Among 12 crystals that contain sulfur, we look for one with a Debye temperature of 219 K within 3 K. PET-OMAD-S+D3(BJ) calculations in UPET handle one candidate after the other. The table below shows the mean nearest-neighbour distance of each candidate, as found in earlier calculations.

```
candidate           mean nearest-neighbour distance (Å)
Zn2Cd4Se3S3 (P3m1)                               2.4528
ZnCu2SnSe2S2 (P1)                                2.2990
Mg2ZnCdS4 (P3m1)                                 2.3852
GaBiSO6 (P312)                                   1.7868
CdS (zinc blende)                                2.4992
BaSeS (Cc)                                       2.5781
Sr4Se3S (Pm-3m)                                  3.0312
Zn6TeSe3S2 (C2)                                  2.3536
MgZnHgS3 (P3m1)                                  2.3743
In2Cu2SeS3 (C2)                                  2.3192
Zn6Se5S (Cm)                                     2.3733
Mg3Bi2S2Cl8 (C2/m)                               2.5795
```

Among crystals that contain sulfur, a larger mean nearest-neighbour distance mostly goes with a lower Debye temperature, according to earlier results. The search uses this to pick candidates.

We start with MgZnHgS3, whose Debye temperature comes out as 237 K. Too high, so we choose Zn2Cd4Se3S3, whose mean nearest-neighbour distance is larger at 2.4528 Å. Its result is 217 K. This is the crystal the search looks for, so the search stops.